Among 11 crystals of space group Pnma, we look for one with a density of 5.818 g/cm³ ± 0.100 g/cm³. Candidates are calculated one by one with rev-vdW-DF2 in VASP 6.6.1. The mean atomic mass of each candidate is already known:

| candidate | mean atomic mass (u) |
|---|---|
| AsPO4 | 28.3 |
| GeSnO2 | 55.8 |
| SnO | 67.4 |
| SbSeI | 109.2 |
| As2S3 | 49.2 |
| GeSe | 75.8 |
| BaF2 | 58.4 |
| BiSeCl | 107.8 |
| CaF2 | 26.0 |
| WTeSe | 130.1 |
| MoSe3 | 83.2 |

The choice follows a trend from earlier results for crystals of space group Pnma: where the mean atomic mass is higher, the density is mostly higher as well.

We begin with AsPO4. Its density comes out as 3.754 g/cm³. Since the value falls short of the target, we pick GeSe, with a higher mean atomic mass of 75.8 u. Its result is 5.336 g/cm³. By a linear estimate, the target corresponds to a mean atomic mass of about 90.3 u. The next candidate is MoSe3, nearest at 83.2 u, which gives 5.350 g/cm³. The result lies below the target. A crystal with a higher mean atomic mass comes next, SbSeI (109.2 u), and gives 5.732 g/cm³. With this result, the crystal fits the target of 5.818 g/cm³, and no further candidates are needed. The search took four runs.